**Screening of films that contain tantalum for a chosen density of states near the Fermi level**

I wanted to find which of 10 films that contain tantalum has a density of states near the Fermi level of 0.42 states/eV per atom, within 0.02 states/eV per atom, calculating the density of states near the Fermi level for one candidate at a time with PBEsol in VASP 6.6.1.

From earlier calculations I already have the mean nearest-neighbour distance for every candidate, as shown in the following table.

```
candidate        crystal structure                     film  mean nearest-neighbour distance (Å)
Ta2Si3Ge(010)                 Amm2                    9.3 Å                               2.6384
TiTaSiGe(11-20)                  –   7 Å, Ge at the surface                               2.4988
TaNbCN(11-20)                 P3m1                    7.5 Å                               2.0964
TaAlSiC(11-20)                 R3m                    6.1 Å                               2.1192
TaC(110)               zinc blende                   11.9 Å                               2.0445
Ta2WMo2(010)                  Fmmm                    6.9 Å                               2.7024
TaN(10-11)                   P-62m                    7.3 Å                               2.0339
TaNbW(001)                       –  10 Å, Ta at the surface                               2.7201
Ta4VC5(010)                   Immm                    4.4 Å                               2.1114
TaAlCo2(110)                P4/mmm                    9.8 Å                               2.4828
```

I guide the choice by a trend seen in earlier results for films that contain tantalum: those with a larger mean nearest-neighbour distance mostly have a higher density of states near the Fermi level.

1. I started with TaC(110) and obtained 0.39 states/eV per atom.
2. To bring the value up, I picked Ta4VC5(010), with a larger mean nearest-neighbour distance (2.1114 Å), and got 0.40 states/eV per atom.

This crystal is the one I was looking for.